# Density across crystals that contain oxygen: finding a suitable candidate

We look among 14 crystals that contain oxygen for one with a density of 5.542 g/cm³, to within 0.080 g/cm³. Each candidate is calculated separately with rigid-ion Morse in LAMMPS.

The table below gives the known mean atomic mass of each candidate.

| candidate | structure | mean atomic mass (u) |
|---|---|---|
| Mg3ZnO4 | Imma | 25.3 |
| BaSnO3 | R-3c | 60.8 |
| TiO2 | P6_3/mmc | 26.6 |
| SrTiO3 | P4/mbm | 36.7 |
| AlCuO2 | R-3m | 30.6 |
| ScAl3O6 | R3 | 22.2 |
| Si2GeSnO8 | P2/m | 31.3 |
| Ba2SrO3 | Cmcm | 68.4 |
| MgZnO2 | F-43m | 30.4 |
| Gd2O3 | P6/mmm | 72.5 |
| LiZr2AlO6 | Pmm2 | 31.2 |
| Zr6SiGeO16 | C2 | 37.7 |
| MgCo7O8 | P3m1 | 35.3 |
| Ti2ZnNiO6 | R3 | 31.6 |

We rely on a trend seen earlier for crystals that contain oxygen: where the mean atomic mass is higher, the density is mostly higher as well. This helps decide which candidate comes next.

1. The calculation for Gd2O3, our first candidate, returns 6.113 g/cm³.
2. To bring the value down toward the target, we try a lower mean atomic mass. Ba2SrO3, at 68.4 u, gives 5.787 g/cm³.
3. The last two results, joined by a straight line, indicate a mean atomic mass of about 65.3 u. The next candidate is therefore BaSnO3, whose mean atomic mass of 60.8 u is closest, and the calculation gives 7.191 g/cm³.
4. The result for BaSnO3 moved away from the target, against the rule of thumb, so mean atomic mass is not all that counts. The search continues. To bring the value down toward the target, we try a lower mean atomic mass. Zr6SiGeO16, at 37.7 u, gives 5.603 g/cm³.

This is close enough to the target, and the search among the candidates ends here after four runs.